# Screening of single layers that contain bromine for a target energy above the bulk

Target: an energy above the bulk of 0.29 J/m², within 0.01 J/m², among 10 single layers that contain bromine. Each candidate is calculated separately with rVV10 in the unnamed code. Values of the mean nearest-neighbour distance from earlier calculations are given for each candidate in the table below.

| candidate | mean nearest-neighbour distance (Å) |
|---|---|
| Ge2BrN | 2.20 |
| FeBr2 | 2.64 |
| MoTe4Br | 2.82 |
| CdFeBr4 | 2.69 |
| MnNiBr2Cl2 | 2.52 |
| GePbI2Br2 | 2.99 |
| InBiI2Br4 | 2.83 |
| CoSBr | 2.32 |
| GeSnI2Br2 | 2.98 |
| YBr | 2.94 |

In earlier results for single layers that contain bromine, mean nearest-neighbour distance and energy above the bulk mostly move in opposite directions, with a larger mean nearest-neighbour distance corresponding to a lower energy above the bulk. Candidates are chosen accordingly. First, MoTe4Br is calculated, giving 0.38 J/m². Since the result exceeds the target, the search turns to GePbI2Br2, whose mean nearest-neighbour distance is larger, at 2.99 Å. Its result is 0.25 J/m². A straight line through the previous two results gives a mean nearest-neighbour distance of about 2.94 Å for the target. Next is YBr (2.94 Å), the nearest remaining, with 0.29 J/m². This crystal satisfies the tolerance for the target value 0.29 J/m², which ends the search after three runs.